**The minimum direct gap of SiSn3O8 (Cmmm) as a function of biaxial strain in the (100) plane: search for the target value**

The biaxial strain in the (100) plane at which the minimum direct gap of SiSn3O8 (Cmmm) reaches 0.574 eV within 0.030 eV is sought. It is determined by PBE calculations with VASP 6.6.1. Runs are restricted to 0, +1, +2 and +3 %, and no other settings can be used.

A first run is made at +2 %, giving 0.732 eV. The value is too high. To find which way to go, a run at +3 % is made, giving 0.564 eV. Since the target is reached within the tolerance, the search is complete. Interpolation between the runs places exactly 0.574 eV at about +2.94 %.